Biaxial strain in the (010) plane required for a target volume per atom in LaGaO3 (Imma)

The question here is at which biaxial strain in the (010) plane the volume per atom of LaGaO3 (Imma) reaches 11.657 Å³, within 0.020 Å³. Calculations with r2SCAN+D4 in the unnamed code are used to answer it. Only the settings -0.75, 0, +0.75 and +1.5 % can be used for the calculations.

The search begins at 0 %. The result is 11.700 Å³. The value so far is too high. Since stretching a crystal usually gives it more volume, the next run moves to −0.75 %, which gives 11.607 Å³. The target of 11.657 Å³ falls between the results of neighbouring settings −0.75 % and 0 %. Neither of these is within the tolerance, and there is no setting in between, so the search stops here. The closer of the two is 0 %, with 11.700 Å³. On a straight line between the two results, 11.657 Å³ would be reached at about −0.35 %.